Finding the isotropic strain that gives Mg2Si (Fm-3m) a chosen volume per atom

This example asks at which isotropic strain the volume per atom of Mg2Si (Fm-3m) equals 20.74 Å³, to within 0.20 Å³. We answer it by calculations in the unnamed plane-wave code with r2SCAN. Calculations are available only at the following settings: -0.74, 0, +3.99 and +5.93 %.

We start at 0 % and obtain 21.23 Å³. The value so far is too high. Since a stretched lattice has more volume per atom, the next setting should lie on the side this indicates, so we try -0.74 %. It gives 20.77 Å³. With this, the target of 20.74 Å³ is met within the tolerance, and the search is complete.